**Setting the band gap of BaZrCl2O2 (P4mm) by variation of pressure**

Using PBE in Quantum ESPRESSO 7.5, runs on BaZrCl2O2 (P4mm) are made at several values of pressure until the band gap comes to 2.322 eV, within 0.020 eV. Prior to these calculations, all structures had been relaxed using PBEsol. No settings other than 0, 4, 8 and 16 GPa could be computed in this series.

The first run, at 0 GPa, gave 1.885 eV.

Because the first run was made at the extreme setting and its result was too low, the search can proceed in one direction only. The run at 4 GPa followed and gave 1.999 eV.

A linear estimate from the last two results places the target near 15.3 GPa. The run at 16 GPa, the closest setting available, gave 2.316 eV.

This result falls within the accepted tolerance around the target of 2.322 eV. No further setting was tested.

For reference, all runs are collected in the following table in chronological order.

| pressure (GPa) | band gap (eV) |
|---|---|
| 0 | 1.885 |
| 4 | 1.999 |
| 16 | 2.316 |